Among 16 crystals of space group P4/mmm, a crystal with a mean nearest-neighbour distance of 3.10 Å within 0.05 Å is sought. The mean nearest-neighbour distance is obtained for one candidate after another from PET-MAD-S 1.6 calculations in UPET 0.3.1.

The mean atomic mass of each candidate is already known and is listed below.

| candidate | mean atomic mass (u) |
|---|---|
| Hf2SN | 100.8 |
| ZrVCN | 42.0 |
| CsRbAu2 | 153.1 |
| YGa5Co | 70.9 |
| Ga2TeSe | 86.5 |
| ReWO6 | 58.3 |
| La2TlCdAg4 | 128.3 |
| CdZnS2 | 60.5 |
| SrCaS2 | 48.0 |
| Cs2CuBiI6 | 130.0 |
| CaPbF4 | 53.9 |
| TaNbCN | 75.0 |
| NaTlPb2I6 | 140.3 |
| Sr2TiTaO6 | 50.0 |
| SnPbSeS | 109.2 |
| Hf3TiC4 | 78.9 |

Within crystals of space group P4/mmm, earlier results show a larger mean nearest-neighbour distance for most of those with a higher mean atomic mass. This serves as a guide in choosing among the candidates.

A first calculation, for CsRbAu2, gives 3.61 Å. With the result too high, a candidate with a lower mean atomic mass is selected, namely SnPbSeS at 109.2 u. It yields 3.00 Å. Drawing a straight line through the two most recent results gives a mean atomic mass of roughly 116.4 u. Among those left, La2TlCdAg4 (128.3 u) is nearest and yields 3.10 Å. This is the crystal in question, and no further candidates are examined.